## Finding the biaxial strain in the (0001) plane that gives TaNb2N3 (P-6m2) the wanted strain normal to the plane

Which biaxial strain in the (0001) plane gives TaNb2N3 (P-6m2) a strain normal to the plane of −0.5 %, within 0.1 %? Calculations with r2SCAN in VASP will tell us. Before guessing, remember that the setting can only be -3, -1.5, +1.5 and +3 %, because those are the runs we are able to do.

Our first run is at +3 %, and it returns −0.9 %. Here is the reasoning. The value is too low, and a crystal that is stretched in a plane usually gets thinner across it. Following that, we pick −1.5 % and get 0.5 %.

From a linear estimate based on the last two runs, the target should be near +1.7 %, so the next run is at +1.5 %, the nearest available, giving −0.5 %. Close enough to −0.5 %, and the search ends after three runs.